Question: at which share of In replaced by Al does the volume per atom of InN (zinc blende) reach 12.9 Å³, within 0.3 Å³? I answer it with MACE-MPA-0 calculations in MACE. The settings available to me are 0, 25, 50, 75 and 100 %, and no others.

First run at 25 %: 14.5 Å³. The value is above the target, but one point is not enough to know which way to go. At 75 % I get 11.8 Å³. Taking the last two points as a straight line puts the target at roughly 55 %, so I go to 50 %, the nearest setting. It gives 12.9 Å³. That is within the tolerance, so I stop here after three runs.